One at a time, 8 crystals of the NiAs type are calculated with optB86b-vdW in VASP 6.6.1 until one has a mean nearest-neighbour distance of 2.9384 Å, within 0.0200 Å.

The table lists the known mean atomic mass of every candidate.

```
candidate  mean atomic mass (u)
SiGe                      50.36
SiSn                      73.40
PdSi                      67.25
ZrN                       52.62
SiC                       20.05
SiPb                     117.64
BeS                       20.54
TaSi                     104.52
```

In earlier results for crystals of the NiAs type, mean atomic mass and mean nearest-neighbour distance mostly rise together, a higher mean atomic mass coming with a larger mean nearest-neighbour distance. The next candidate is chosen accordingly. The first candidate is ZrN, with a mean nearest-neighbour distance of 2.2903 Å. Too low. Moving to a higher mean atomic mass, the next candidate is SiPb (117.64 u), which yields 2.9444 Å. That meets the target of 2.9384 Å, and the search stops after two runs.